## Net spin moment per atom of FeCo (Cmmm) tuned by thickness of a film with (010) faces

Aim of this series: the thickness of a film with (010) faces giving FeCo (Cmmm) a net spin moment per atom of 2.213 μB within 0.003 μB, found from runs with PBE in VASP. Settings available for the runs: 4, 8.1, 12.1 and 16.1 Å. Nothing in between could be run.

Started at 12.1 Å. Result: 2.223 μB. Too high. With only one point the direction was not known, so a second run followed at 4 Å, giving 2.332 μB.

Since the last step had gone the wrong way, a run on the other side, at 16.1 Å, was made next. It gave 2.215 μB. The result lay within the tolerance, so the search stopped there.